### Search over biaxial strain in its plane for a given work function in NbWTe4 (single layer)

Calculations with PBE in CP2K serve to determine the biaxial strain in its plane at which NbWTe4 (single layer) reaches a work function of 4.894 eV, within 0.005 eV. Calculations can be carried out only at the following settings: -1.5, 0, +1.5 and +3 %.

The first run, at 0 %, gives 4.849 eV. This is too low, and one run does not show which way to go, so a second run is made at -1.5 %. It gives 4.795 eV.

From a linear estimate through the last two runs, the target lies near +1.2 %. The run at +1.5 %, the closest available, gives 4.870 eV. A straight line through the last two runs reaches the target at about +2.5 %. The nearest available setting is +3 %, which gives 4.891 eV. This meets the target of 4.894 eV within the tolerance, and no further runs are needed after four runs.